We searched 14 crystals that contain oxygen for a transverse speed of sound of 2.9 km/s within 0.1 km/s, calculating one candidate at a time with SevenNet-0 in SevenNet 0.13.0. The table lists the volume per atom of each candidate, taken from earlier calculations.

| candidate | structure | volume per atom (Å³) |
|---|---|---|
| GdSiO | R-3m | 17.6 |
| LaY2AlO6 | Cmc2_1 | 14.2 |
| WTeO6 | R32 | 12.8 |
| BaZrTi2O7 | Imma | 12.7 |
| ZrSiGeSnO8 | Pmmm | 11.0 |
| NbSbO5 | Cmc2_1 | 14.7 |
| HfSiGeSnO8 | P2 | 10.5 |
| NbInO4 | P2/c | 12.6 |
| YBiO3 | P-3m1 | 14.8 |
| Ba3Ti2TaO9 | P-3m1 | 13.6 |
| TiSiO4 | Fmmm | 21.6 |
| MgTiO3 | R3c | 10.6 |
| Na2CuW2O8 | P-1 | 12.9 |
| ScGa2InO6 | P3m1 | 12.0 |

Among crystals that contain oxygen, a larger volume per atom has mostly gone with a lower transverse speed of sound in earlier results. The choice follows this.

1. The first candidate is GdSiO, with a transverse speed of sound of 2.1 km/s.
2. Too low. Next is NbSbO5, with the smaller volume per atom of 14.7 Å³, giving 2.3 km/s.
3. Since the value is too low, we pick ScGa2InO6 with its smaller volume per atom (12.0 Å³) and obtain 3.0 km/s.

That matches 2.9 km/s within tolerance, and this crystal is the one looked for, found after three runs.